## Which of the crystals of space group P-43m that contain tin has the wanted transverse speed of sound

The task is to find, among 9 crystals of space group P-43m that contain tin, a crystal whose transverse speed of sound is 3.46 km/s to within 0.09 km/s. The transverse speed of sound is computed with PBEsol in VASP 6.6.1, one crystal after another.

Previous calculations have already given the mean nearest-neighbour distance of all candidates, summarised below.

| candidate | mean nearest-neighbour distance (Å) |
|---|---|
| ZrHf3Ni4Sn4 | 2.61 |
| Ti4Pt4Sn3Pb | 2.66 |
| Nb4Co4SnPb3 | 2.57 |
| K4SnTe4 | 3.05 |
| K4SnS4 | 2.76 |
| Sn5C3 | 2.32 |
| Tl4SnS4 | 2.75 |
| Si5Sn3 | 2.47 |
| Si3SnC4 | 1.94 |

What we know from crystals of space group P-43m that contain tin is that a larger mean nearest-neighbour distance tends to come with a lower transverse speed of sound. The choice of candidates follows from this.

Our first candidate, Ti4Pt4Sn3Pb, gives 2.30 km/s. With the value too low, the next choice is Sn5C3, which has a smaller mean nearest-neighbour distance of 2.32 Å and gives 2.31 km/s. The result is below target, so Si3SnC4, with a smaller mean nearest-neighbour distance of 1.94 Å, is next. It gives 5.73 km/s. So the search finds nothing. Taken together, the results and the search rule say the mean nearest-neighbour distance of the wanted crystal should lie between 1.94 Å and 2.32 Å. When we check the candidates still left, none lies in that range. For the record, the best result was 2.31 km/s, for Sn5C3.